# Adjusting the pressure until Al2NiCuRu2 (P4mm) has the wanted lattice parameter a

At what pressure does Al2NiCuRu2 (P4mm) reach a lattice parameter a of 2.8702 Å, to within 0.0040 Å? I run PBEsol calculations in VASP 6.6.1 to answer that. The available runs cover 0, 5, 10 and 20 GPa, with nothing in between.

The first run, at 0 GPa, gives 2.9524 Å. So far the value comes out too high. I choose 5 GPa next because pressure usually shortens the lattice parameters, and it gives 2.9287 Å. A straight line through the last two results points to about 17.3 GPa. I run 20 GPa, the closest setting available, and it gives 2.8705 Å. That result is close enough to 2.8702 Å, and the search ends after three runs.

I put all the runs described so far into the following table, in the order I made them.

| pressure (GPa) | a (Å) |
|---|---|
| 0 | 2.9524 |
| 5 | 2.9287 |
| 20 | 2.8705 |